### Search over biaxial strain in the (0001) plane for a target minimum direct gap of InSbSe3 (R3m)

The target was a minimum direct gap of 0.61 eV, within 0.01 eV, for InSbSe3 (R3m), to be reached by choosing the biaxial strain in the (0001) plane. The calculations were done with PBEsol+D3 in SIESTA 5.4.2. Only -1.5, -0.75, 0, +0.75 and +1.5 % were available as settings for the runs.

At 0 %, the first result was 0.57 eV. Since the result was too low and a single run did not show the direction, −1.5 % was tried next. The value there was 0.49 eV.

A straight line through the last two runs reached the target at about +0.75 %. The nearest available setting was +0.75 %, which gave 0.61 eV. Since this lay within the tolerance, the search was complete.